## Searching crystals of space group P4/mmm that contain nitrogen for a target net spin moment per atom

To identify which of 8 crystals of space group P4/mmm that contain nitrogen has a net spin moment per atom of 0.9 μB within 0.1 μB, we calculate the candidates one at a time with PBE in the unnamed code. For each candidate, the volume per atom is known from earlier calculations and appears in the table below.

\begin{tabular}{lr}
\hline
candidate & volume per atom (Å³) \\
\hline
Zn2Co6BN & 10.6 \\
Fe7CoN2 & 10.8 \\
VWN2 & 9.6 \\
VRuN2 & 9.4 \\
VMoN2 & 9.6 \\
NbVN2 & 10.0 \\
Mn6Zn2BN & 11.7 \\
MnFe7N2 & 11.0 \\
\hline
\end{tabular}

We rely on earlier results for crystals of space group P4/mmm that contain nitrogen, in which a larger volume per atom mostly accompanies a larger net spin moment per atom, to select among the candidates.

Starting with Zn2Co6BN, we find a net spin moment per atom of 0.3 μB. This is too low, so we turn to a crystal with a larger volume per atom: MnFe7N2, with 11.0 Å³, gives 2.0 μB. The last two results place the target at a volume per atom of about 10.7 Å³ on a straight line. Nearest among the remaining crystals is Fe7CoN2 (10.8 Å³), which gave 1.9 μB. Search terminated without result. From the results so far and the search rule, the sought crystal should have a volume per atom between 10.6 Å³ and 10.8 Å³. None of the untried candidates falls in this interval. Closest value obtained: 0.3 μB, for Zn2Co6BN.